## Ga3InSb4 (Amm2): lattice parameter c as controlled by pressure

The aim is to find the pressure at which Ga3InSb4 (Amm2) has a lattice parameter c of 12.4010 Å (tolerance 0.0100 Å). Calculations were run with r2SCAN in the unnamed code. The available settings are limited to 0, 1, 2 and 4 GPa.

At 0 GPa, the starting point, the result is 12.4904 Å. The current value is too high, and pressure usually shortens the lattice parameters. The search therefore continued with 2 GPa, which produced 12.3320 Å. Drawing a straight line through the last two results puts the target near 1.1 GPa. At 1 GPa, the nearest setting available, the value is 12.4043 Å. The result falls within the tolerance, which completes the search.

Each run mentioned above appears in the table that follows, listed in the order in which it was carried out.

\begin{tabular}{lr}
\hline
pressure (GPa) & c (Å) \\
\hline
0 & 12.4904 \\
2 & 12.3320 \\
1 & 12.4043 \\
\hline
\end{tabular}